To find the biaxial strain in the (010) plane that gives Hf2Ti3B2C3 (Cm) a mean nearest-neighbour distance of 2.2236 Å (within 0.0020 Å), we ran a series of PBE calculations in GPAW. For this question, the choice is limited to -1, -0.5, 0, +0.5 and +1 %, since those are the only settings at which runs are possible.

The first run, at 0 %, gives 2.2073 Å. At this point the result is too low. It is known that stretching a crystal usually moves its atoms apart. Following that, the next run uses +0.5 %, and the value there is 2.2169 Å. Fitting a straight line to the last two runs gives about +0.85 %. The nearest available setting, +1 %, yields 2.2247 Å. This falls inside the tolerance, so no further runs are needed. In total the search took three runs.

The runs described above are listed here in the order in which they were carried out.

| strain (%) | mean nearest-neighbour distance (Å) |
|---|---|
| 0 | 2.2073 |
| 0.5 | 2.2169 |
| 1 | 2.2247 |